This search uses SevenNet-0 in SevenNet 0.13.0 to find out at which share of As replaced by P the volume per atom of Al2B2SbAs3 (Cm) comes to 19.352 Å³, within 0.090 Å³. For this, the options are 0, 16.7, 66.7, 83.3 and 100 %, with nothing outside that list.

The search opens with a run at 16.7 %. The result is 19.033 Å³.

The value is too low so far. One run is not enough to tell which direction helps, so we try 83.3 % next, which gives 17.848 Å³.

That moved away from the target. Turning to the other side, the run at 0 % gives 19.345 Å³.

That falls within tolerance, which finishes the search in three runs.